I want to find which of 12 crystals of space group Pm-3m has a density of states near the Fermi level of 0.37 states/eV per atom, within 0.03 states/eV per atom. I calculate the density of states near the Fermi level for one candidate at a time with LDA in SIESTA. I used structures relaxed beforehand with PBEsol.

Known beforehand for all candidates: the mean atomic mass, as follows.

| candidate | mean atomic mass (u) |
|---|---|
| Mn3PdN | 57 |
| Cr4C3N | 32 |
| Hf3TiN4 | 80 |
| Hf4C3N | 96 |
| Hf3CrN4 | 80 |
| V4C3N | 32 |
| Cd3PdN | 92 |
| ZrHf3N4 | 85 |
| MgNi3C | 42 |
| Hf3InN4 | 88 |
| Zr4C3N | 52 |
| PdCu3N | 62 |

I go by a trend among crystals of space group Pm-3m: a higher mean atomic mass usually comes with a lower density of states near the Fermi level.

Starting with Hf4C3N, I get a density of states near the Fermi level of 0.17 states/eV per atom.

That falls short, so I went to a lower mean atomic mass with Hf3TiN4 (80 u): 0.36 states/eV per atom.

Good enough: this crystal meets the target, and it took two runs.